# Selection from crystals of space group R3m that contain nitrogen for a given density

15 crystals of space group R3m that contain nitrogen are candidates. Target density: 4.823 g/cm³, within 0.100 g/cm³. Each is calculated in turn with PET-MAD-S 1.6+D3(BJ) in UPET. The candidates, with mean atomic mass as already known:

\begin{tabular}{lr}
\hline
candidate & mean atomic mass (u) \\
\hline
ScAl2InN4 & 33.72 \\
YSc2AlN4 & 32.73 \\
YSc2GaN4 & 38.07 \\
Al3In2N5 & 38.06 \\
ZnSnN2 & 53.03 \\
GaIn4N5 & 59.90 \\
ScInPN & 51.19 \\
Al2PN & 24.74 \\
InAlN2 & 42.45 \\
ZnSiN2 & 30.37 \\
CdSiN2 & 42.13 \\
YSc2InN4 & 43.71 \\
ZnGeN2 & 41.51 \\
LiBiNF & 62.23 \\
Y2ScInN4 & 49.20 \\
\hline
\end{tabular}

In earlier results for crystals of space group R3m that contain nitrogen, the density is mostly higher when the mean atomic mass is higher. This is used to pick candidates. Start with ZnSnN2. Its density is 6.565 g/cm³. The result is too high, so Al3In2N5 follows, its mean atomic mass lower at 38.06 u. Result 5.145 g/cm³. Linear estimate from the last two results: mean atomic mass about 34.67 u. Closest remaining is ScAl2InN4, at 33.72 u, giving 5.614 g/cm³. Against the rule of thumb, ScAl2InN4 lies further from the target. Mean atomic mass is not the whole story. Continuing. To bring the result down, Al2PN was tried, having a lower mean atomic mass of 24.74 u. It gives 2.792 g/cm³. The last two results, joined by a straight line, reach the target at a mean atomic mass of approximately 31.20 u. The next candidate is therefore ZnSiN2 (30.37 u), giving 4.887 g/cm³. This crystal meets the target of 4.823 g/cm³ within tolerance. Search ends.